Finding the pressure that gives KMgF3 (cubic perovskite) the wanted minimum direct gap

I looked for the pressure that brings the minimum direct gap of KMgF3 (cubic perovskite) to 7.61 eV, within 0.06 eV, using PBE in the unnamed code. We can only run at -2, -1, 0, 0.3, 0.7, 1.5, 3, 5, 7.5 and 10 GPa, which means the closest match among those is the best we can report.

The first run, at 0 GPa, gives 7.28 eV. The value is below the target, but a single run doesn't show the direction. A second run at 5 GPa gives 7.76 eV.

Going by a straight line through the previous two points, the target should be near 3.44 GPa. At 3 GPa, the nearest setting on offer, the result is 7.58 eV. This one is inside the tolerance, which ends the search.